The question addressed was which of 11 crystals of space group Pm-3m would have a density of states near the Fermi level of 0.36 states/eV per atom with a tolerance of 0.02 states/eV per atom. Calculations with r2SCAN+SOC in the unnamed code were performed on one candidate at a time.

Values of the mean nearest-neighbour distance for each candidate were available from earlier calculations and are listed in the following table.

```
candidate  mean nearest-neighbour distance (Å)
Zn3GaN                                   2.239
Hf4O                                     2.432
Ti4O                                     2.245
Zr4O                                     2.463
Zr3TaC4                                  2.320
La3InO                                   2.753
ThB6                                     1.822
GaCd3N                                   2.478
TaNb3C4                                  2.238
Ti3TaC4                                  2.182
GaCu3N                                   2.132
```

Earlier results for crystals of space group Pm-3m showed that those with a larger mean nearest-neighbour distance mostly had a higher density of states near the Fermi level, and this guided the choice of candidates.

For Ti4O, the first candidate, the calculated density of states near the Fermi level was 0.72 states/eV per atom. As the value exceeded the target, the next candidate was ThB6, whose mean nearest-neighbour distance was smaller at 1.822 Å. The result was 0.21 states/eV per atom. Being too low, the result led to the choice of GaCu3N, a crystal with a larger mean nearest-neighbour distance of 2.132 Å, which yielded 0.36 states/eV per atom. The value agreed with the target of 0.36 states/eV per atom, so this crystal was taken as the one sought.